Question: at which biaxial strain in the (110) plane does the in-plane stress of Al5CuWMo (P4/mmm) reach 4.84 GPa, within 1.00 GPa? Answered by calculations with PBE in VASP 6.6.1. The calculations can be done at -3, -1.5, +1.5 and +3 % and at no other settings.

Initial setting +3 %. Result: 9.82 GPa. Current value: too high. Since more stretching needs more tensile stress, the next setting is -1.5 %. Result: -6.10 GPa.

A straight line through the last two runs reaches the target at about +1.6 %. Nearest available setting +1.5 %: 5.28 GPa. That meets the target 4.84 GPa within tolerance. Search stopped after three runs.